Which of 13 crystals that contain aluminium has a band gap of 3.70 eV, within 0.20 eV? To find out, the band gap was calculated for one candidate after another with PBEsol in GPAW. All structures had first been relaxed with LDA, and these relaxed structures were then used for the calculations. The mean atomic mass of each candidate is already known and is listed in the table below.

| candidate | mean atomic mass (u) |
|---|---|
| NbCrAlC (P6_3mc) | 46 |
| CrAlMoC (P6_3mc) | 47 |
| AlIn5N6 (P31m) | 57 |
| TiAl2 (Cmmm) | 34 |
| Y2AlGa2InN6 (P1) | 45 |
| Al2PdSi2 (P-3m1) | 43 |
| ScAl5N6 (R3) | 22 |
| YAlGaN3 (Cm) | 38 |
| Y2Sc6AlInN10 (P1) | 36 |
| AlCu9PtIr (Imm2) | 82 |
| AlGaO3 (R32) | 29 |
| ScAl2InAs4 (P3m1) | 64 |
| Al3B5N8 (Cm) | 15 |

Previous results indicate that, for crystals that contain aluminium, those with a higher mean atomic mass tend to have a smaller band gap. I used this to select the candidates. The search started with Al2PdSi2, giving a band gap of 0.00 eV. The result falls short of the target, so ScAl5N6 was chosen for its lower mean atomic mass (22 u). It gives 3.77 eV. This is within the tolerance, so this crystal is the one that was being looked for.